### Search over strain along [001] under uniaxial stress for the density of TaNb3CN3 (Pmm2)

Question: at which strain along [001] under uniaxial stress does the density of TaNb3CN3 (Pmm2) reach 9.859 g/cm³, within 0.005 g/cm³? The answer is obtained from PBEsol calculations in VASP 6.6.1. Calculations are available only at -1, -0.5, 0, +0.5 and +1 %.

Starting at 0 %, the value obtained is 9.886 g/cm³.

It is known that stretching a crystal usually lowers its density. As the value so far is too high, the search continued with +1 %. The result was 9.834 g/cm³.

A straight line through the last two results puts the target near +0.52 %. At +0.5 %, the nearest setting available, the value is 9.859 g/cm³.

This is within the tolerance of the target, and the search ends.